## Strain along [1-100] under uniaxial stress required for a given band gap of AlP (wurtzite)

At what strain along [1-100] under uniaxial stress does AlP (wurtzite) have a band gap of 1.560 eV, within 0.010 eV? Calculations with PBEsol in SIESTA answer this. Runs exist for 0, +1, +2 and +3 % only.

A first calculation at 0 % returns 1.843 eV. Too high a value at the very first setting, which lies at one end of the range, leaves settings on one side only. Of these, +2 % is tried next and gives 1.653 eV. On a straight line through the previous two results the target falls at about +3.0 %. Running at +3 %, the nearest setting, gives 1.561 eV. Here the result is close enough to 1.560 eV to fall within the tolerance, which ends the search.